I want to find the pressure at which Ba2TiSnO6 (P4/mmm) has a volume per atom of 12.64 Å³, within 0.03 Å³. For this, I run PBEsol calculations in ABINIT. The set of settings I can compute is fixed to 0, 2.5, 5 and 10 GPa, and no other setting can be checked.

I begin with a run at 0 GPa and obtain 13.33 Å³. The result so far is too high. Since pressure lowers the volume per atom, I move to 5 GPa, which gives 12.95 Å³. I estimate the target at about 9.1 GPa with a straight line through the previous two runs. Running at 10 GPa, the nearest setting, I obtain 12.63 Å³. That meets the target of 12.64 Å³ within the tolerance, and the search ends after three runs.